We want the longitudinal speed of sound of SiC (wurtzite) to equal 12.298 km/s, within 0.030 km/s. The setting we vary is the biaxial strain in the (0001) plane. Each run is a PBEsol calculation in Quantum ESPRESSO. Keep in mind that only a few settings are available. They are -1.5, 0, +1.5 and +3 %.

At 0 %, the first calculation yields 12.070 km/s. The target is higher than this. With only one run, the direction is unknown. So we also calculate at +1.5 %, which yields 11.835 km/s. A linear estimate from the last two runs points to about -1.5 %. We cannot use that exact value. The closest setting is -1.5 %, and it gives 12.284 km/s. This result is within the tolerance. No more runs are needed.